Using VASP with PBE+D3(BJ), I searched for the biaxial strain in the (001) plane at which the minimum direct gap of Ge2SiN4 (Cc) comes to 2.74 eV, within 0.01 eV. All structures come from an earlier relaxation with PBEsol. For this check, the available settings are -1.5, -1, -0.5 and 0 %, so the answer has to come from one of those.

Starting at -0.5 % gives 2.64 eV. The value is below the target, but one run says nothing about the slope. A second run at -1.5 % gives 2.74 eV. That meets the target of 2.74 eV within the tolerance. The search is finished.